The search looks among 16 crystals of space group R-3m for one with a bulk modulus of 135 GPa, within 8 GPa. Candidates are calculated one by one with PET-OMat-S in UPET 0.3.1.

Below is the mean nearest-neighbour distance of each candidate, taken from earlier calculations.

```
candidate  mean nearest-neighbour distance (Å)
TaCu                                    2.8016
Zr5C2N3                                 2.3106
TiPbN2                                  2.2661
TiCr4C5                                 2.0456
Sc2AlAg5                                2.8340
Cr6GaSi                                 2.4761
CrCo3                                   2.4829
Li4GaBSb2                               2.7089
LiYS2                                   2.7322
LaTlSe2                                 3.1206
Ca2PBr                                  2.9338
Al5Ni2                                  2.5194
Al2Cu2Ag                                2.6087
Cu6Au                                   2.5506
Sr3Mn2O8                                1.8864
Ta7Ni6                                  2.5716
```

For crystals of space group R-3m, earlier results link the mean nearest-neighbour distance to the bulk modulus: where the mean nearest-neighbour distance is larger, the bulk modulus is mostly lower. The choice of candidates follows this.

1. For Cr6GaSi, the first candidate, the bulk modulus comes out as 147 GPa.
2. Since the value is above the target, Cu6Au is chosen for its larger mean nearest-neighbour distance of 2.5506 Å. Its result is 140 GPa.

The search ends with this crystal, which meets the target of 135 GPa after two runs.